Among 9 crystals of three elements, I looked for one with an effective electron mass of 0.427 mₑ, within 0.010 mₑ, calculating one at a time with PBE+D3 in VASP. Before these calculations, I relaxed the structures with PBEsol.

I have listed the minimum direct gap for every candidate below, as known from earlier calculations.

| candidate | minimum direct gap (eV) |
|---|---|
| Ge3SnO8 (Cmmm) | 1.2 |
| Sr3SbCl3 (Pm-3m) | 1.6 |
| Sr3PCl3 (Pm-3m) | 1.5 |
| Rb4HCl3 (P4/mmm) | 3.6 |
| Si2GeO6 (C2) | 4.9 |
| Sr3NCl3 (Pm-3m) | 1.1 |
| SnPI (Cm) | 0.6 |
| Sr3AsCl3 (Pm-3m) | 1.5 |
| CsPbI3 (I4/mcm) | 1.4 |

To choose, I relied on what earlier results show for crystals of three elements: where the minimum direct gap is larger, the effective electron mass is mostly larger too.

I started with CsPbI3, which gave 0.179 mₑ. Too low, so I picked Rb4HCl3, whose minimum direct gap of 3.6 eV is larger. Its result was 0.513 mₑ. To bring the value down, I chose Sr3PCl3, with a smaller minimum direct gap of 1.5 eV, and it gave 0.420 mₑ. Since this is within the tolerance, this crystal is the answer, found after three runs.